Goal for CdS (zinc blende): find the biaxial strain in the (110) plane at which its mean nearest-neighbour distance reaches 2.515 Å, within 0.001 Å. We calculate this with LDA in VASP. The available settings are limited to 0, +0.75, +1.5 and +2.25 %, and the answer must be sought among these.

At 0 % the first run comes out at 2.500 Å. With the value too low and knowing that stretching a crystal usually moves its atoms apart, we step over to +0.75 %. That run gives 2.505 Å. Going by a linear estimate, about +2.25 %. The nearest setting is +2.25 %, giving 2.515 Å. That is within the tolerance, so the search stops here after three runs.

The table below collects the runs above, oldest first.

```
strain (%)	mean nearest-neighbour distance (Å)
0	2.500
0.75	2.505
2.25	2.515
```